This search went through 10 crystals of space group R-3m to find one with a band gap of 2.85 eV, within 0.10 eV, with the band gap obtained for each candidate in turn from PBEsol calculations in the unnamed plane-wave code.

Before the search began, we collected the volume per atom of each candidate from earlier calculations, as shown in the table.

```
candidate  volume per atom (Å³)
Hf                        21.37
In                        25.62
SiGe3                     22.02
CoO                        8.96
AlN                        8.27
NiAu                      13.93
Ga2O3                     11.78
B6P                        8.66
MgO2                      10.02
Bi4Se3                    29.62
```

For crystals of space group R-3m, earlier results had shown that the volume per atom and the band gap mostly moved in opposite directions, with a larger volume per atom giving a smaller band gap. We relied on this when choosing.

The first candidate was SiGe3, whose band gap came out at 0.21 eV.

That was too low, so a crystal with a smaller volume per atom came next: AlN, whose volume per atom was 8.27 Å³. It gave 3.96 eV.

Drawing a straight line through the last two results gave a volume per atom of about 12.34 Å³ for the target. We chose Ga2O3, whose volume per atom of 11.78 Å³ was nearest among those left, and obtained 2.85 eV.

That result matched 2.85 eV within the tolerance, so the search stopped after three runs.